The aim of this search is to find the biaxial strain in the (001) plane at which the mean nearest-neighbour distance of CsCdCl3 (cubic perovskite) reaches 2.8821 Å, within 0.0008 Å. Each run is a PBE+D3 calculation in SIESTA. The set of settings for which runs can be carried out is fixed to 0, +1, +2 and +3 %.

Starting at 0 %, the calculation returns 2.8710 Å. Because stretching a crystal usually moves its atoms apart, and the value so far is too low, the workflow moves to +2 %. This run gives 2.8819 Å. This value matches 2.8821 Å within the tolerance, which ends the search.